Matching a chosen density of states near the Fermi level within films that contain tungsten

The search covers 12 films that contain tungsten, looking for a density of states near the Fermi level of 0.361 states/eV per atom give or take 0.030 states/eV per atom. Each candidate is calculated in turn, with PBE in Quantum ESPRESSO 7.5. From earlier calculations, the candidates have the following values of mean nearest-neighbour distance.

```
candidate,crystal structure,film,mean nearest-neighbour distance (Å)
ReW4(100),C2/m,6.5 Å,2.6169
NbW2Mo2(100),–,"13 Å, Nb at the surface",2.7011
TaWN2(100),Imm2,8.8 Å,2.1404
TiTa2W3(100),P2/m,11.2 Å,2.6652
WMo2(001),Fmmm,6.7 Å,2.6797
NbW(100),Cmmm,11.3 Å,2.7241
WMo(110),CsCl type,13.5 Å,2.6946
NbW2Mo3(010),Amm2,4.5 Å,2.6099
PtW(001),Pmma,19.9 Å,2.7433
W2MoSi6(100),C2/m,11.8 Å,2.5089
W2MoN3(10-10),P-62m,17.2 Å,2.1577
Ta2WCN2(010),Amm2,13.8 Å,2.0471
```

Earlier results for films that contain tungsten show that those with a larger mean nearest-neighbour distance mostly have a higher density of states near the Fermi level. This guides the choice here, though the rule is drawn from films that contain tungsten only.

1. First candidate: ReW4(100). It gives 1.133 states/eV per atom.
2. That is too high, so next comes a crystal with a smaller mean nearest-neighbour distance: TaWN2(100), at 2.1404 Å. It gives 0.363 states/eV per atom.

This is the crystal in question, and the search ends.